# Searching crystals of space group R3m for a target density

Among 13 crystals of space group R3m, the aim is to find a crystal with a density of 6.478 g/cm³, within 0.200 g/cm³. The calculations use MACE-MPA-0+D3(BJ) in MACE 0.3.16 and treat one candidate at a time. The following table lists the candidates and their mean atomic masses, which are already known.

| candidate | mean atomic mass (u) |
|---|---|
| Al2CS | 24.5 |
| SbAsTeSe2 | 96.4 |
| ZnCdO2 | 52.4 |
| WMoS4 | 68.0 |
| BiSb3Se6 | 104.8 |
| InGaZnO4 | 44.8 |
| SeCO | 35.7 |
| ZnS | 48.7 |
| Mg2PbI6 | 113.0 |
| ScBiO3 | 60.4 |
| GaInTeS | 86.1 |
| MgZn4Te5 | 92.4 |
| WTeSe | 130.1 |

Since earlier results for crystals of space group R3m show a higher mean atomic mass mostly going with a higher density, the mean atomic mass is used to guide the choice.

The first result is that of GaInTeS: 5.312 g/cm³. The result is too low. Turning to a higher mean atomic mass, the next candidate is BiSb3Se6 (104.8 u), which gives 6.517 g/cm³. With this, the search has found the crystal it was looking for after two runs.